The question was which of 8 crystals of four elements reaches a formation energy of -0.56 eV/atom within 0.02 eV/atom, and we answered it by calculating one candidate at a time with PBEsol in VASP 6.6.1.

The mean atomic mass, already known for every candidate, is listed below.

| candidate | mean atomic mass (u) |
|---|---|
| ZrHfGe2N4 (Pmm2) | 58.88 |
| Cs3RbAu7Sn2 (R3m) | 161.57 |
| ZrNbMoC2 (R3m) | 60.82 |
| Ga2Ag2TeSe3 (Fmm2) | 89.96 |
| Li2NiCuO4 (Imma) | 25.01 |
| CoPdTe2Se2 (P2/m) | 96.42 |
| AlGaIn2Sb4 (I-42m) | 101.67 |
| Ag3Ir3W4Mo2 (Pm) | 152.29 |

Earlier results for crystals of four elements show that those with a higher mean atomic mass mostly have a higher formation energy, which guides the choice among these candidates. The search began with Ga2Ag2TeSe3, with a result of -0.33 eV/atom. The result exceeds the target, so the next choice was ZrNbMoC2, with its lower mean atomic mass of 60.82 u. It gives -0.56 eV/atom. That is close enough to the target, -0.56 eV/atom, and the search ends with this crystal after two runs.